### Identification of a crystal of prescribed elastic constant C11 among crystals that contain phosphorus

Calculations with MACE-MPA-0 in MACE were performed for one candidate at a time, in order to identify among 11 crystals that contain phosphorus one whose elastic constant C11 is 79 GPa, within 3 GPa. The mean nearest-neighbour distance of each candidate, as known from earlier calculations, is listed in the following table.

```
candidate	structure	mean nearest-neighbour distance (Å)
InP	wurtzite	2.59
AlGaPN	R3m	2.05
Ga3AsP2	P3m1	2.40
Al2GaP2N	P3m1	2.14
MgCdSi2P4	I-4	2.35
In5Sb3AsP	R3m	2.72
Ti2Ru2AsP	P-6	2.46
Ga2In3As2P3	R3m	2.53
In4As3P	I-42m	2.62
CrFeP2	P-3m1	2.27
AlIn2Sb2P	P3m1	2.61
```

In the search, use was made of the tendency, seen in earlier results for crystals that contain phosphorus, of a larger mean nearest-neighbour distance to go mostly with a lower elastic constant C11. The first candidate is MgCdSi2P4, whose elastic constant C11 was calculated as 126 GPa. This result is too high, so a candidate with a larger mean nearest-neighbour distance was taken next: Ti2Ru2AsP, with a mean nearest-neighbour distance of 2.46 Å. It gave 334 GPa. Contrary to expectation, the result for Ti2Ru2AsP lies further from the target, so the mean nearest-neighbour distance alone is not decisive. Further candidates were then calculated. A crystal with a larger mean nearest-neighbour distance was needed after this high value, and In5Sb3AsP, at 2.72 Å, was calculated, giving 77 GPa. This crystal is thus the one that was looked for, and no further candidates were calculated.